We seek, among 8 crystals of space group R3m that contain oxygen, a crystal with a band gap of 1.3 eV to within 0.1 eV. Each candidate is calculated in turn with PBE+D3(BJ), using GPAW 26.7.0.

The table below gives the mean nearest-neighbour distance of every candidate, taken from earlier calculations.

```
candidate  mean nearest-neighbour distance (Å)
PdSO                                    2.1975
TaVMo2O11                               1.7757
WO2                                     2.0454
PtSO                                    2.2097
CeZrS2O2                                2.3582
Ta2WMoO11                               1.8148
AlBiO3                                  1.9513
NiSO                                    2.0519
```

Earlier results for crystals of space group R3m that contain oxygen show that those with a larger mean nearest-neighbour distance mostly have a smaller band gap. This guides the choice among the candidates.

The first candidate is CeZrS2O2, whose band gap comes out as 1.1 eV.

As the last result is too low, we move to PtSO, whose mean nearest-neighbour distance is smaller at 2.2097 Å, and obtain 1.1 eV.

The value is below the target, and the next candidate is therefore NiSO, whose mean nearest-neighbour distance of 2.0519 Å is smaller. Its result is 0.0 eV.

With NiSO the result moves away from the target rather than towards it. The mean nearest-neighbour distance is thus not all that matters, though it still guides the further search. To raise the result, a crystal with a smaller mean nearest-neighbour distance is chosen, namely TaVMo2O11 at 1.7757 Å, and it yields 1.3 eV.

The value lies within the tolerance, so this is the crystal the search was meant to find.